Search among 12 crystals of space group R3m for a band gap of 0.65 eV, tolerance 0.07 eV. Method: PBE in CP2K, one candidate per run. Structures were not relaxed in these runs. They had been relaxed earlier with PBEsol.

The search starts from the known mean atomic mass of each crystal, listed here.

| candidate | mean atomic mass (u) |
|---|---|
| Al4GaSbAs4 | 59.91 |
| AlGa3P4 | 45.01 |
| CaAlInO4 | 35.13 |
| InBN2 | 38.41 |
| BaAlInO4 | 49.02 |
| GaAuTe2 | 130.47 |
| SrAlInO4 | 41.92 |
| Al5As4P | 46.56 |
| Nb3CN | 60.95 |
| Mg2Zn3O5 | 32.47 |
| V2NiIrSi2 | 68.16 |
| InGaZnO4 | 44.85 |

Guide for the choice: among crystals of space group R3m, a higher mean atomic mass has mostly come with a smaller band gap in earlier results.

Start: Mg2Zn3O5, with a band gap of 1.20 eV. Too high. Next is a crystal with a higher mean atomic mass: BaAlInO4, at 49.02 u. It gives 1.74 eV. The result for BaAlInO4 moved away from the target, against the rule of thumb. The mean atomic mass does not decide alone. The search continues. Because the last result exceeds the target, V2NiIrSi2 is taken next for its higher mean atomic mass of 68.16 u. Its result is 0.00 eV. By a straight line through the last two results, the target lies near 61.01 u in mean atomic mass. Nb3CN is closest at 60.95 u. It gives 0.00 eV. Below target. Next candidate: Al4GaSbAs4, whose mean atomic mass is lower at 59.91 u. Result: 0.62 eV. That matches the target of 0.65 eV. This is the crystal sought.